Problem: determine the strain along [0001] under uniaxial stress that gives Pd6Si2Ge (P-6) a volume per atom of 14.485 Å³ ± 0.006 Å³. Method: r2SCAN, as run in VASP 6.6.1. The admissible settings are -1, 0, +1 and +2 %, and no values between them are computed.

We begin at -1 %, which yields 14.437 Å³.

The current value is too low, and stretching a crystal usually gives it more volume. Accordingly, 0 % is chosen next. It gives 14.473 Å³.

The direction was right, but the value is still short of the target. A run further along, at +1 %, gives 14.504 Å³.

Neither 0 % nor +1 % gives a result within the tolerance, although these neighbouring settings bracket the target of 14.485 Å³. Of the two, 0 % is closer, with 14.473 Å³. Interpolating linearly between them gives about +0.4 % for the target.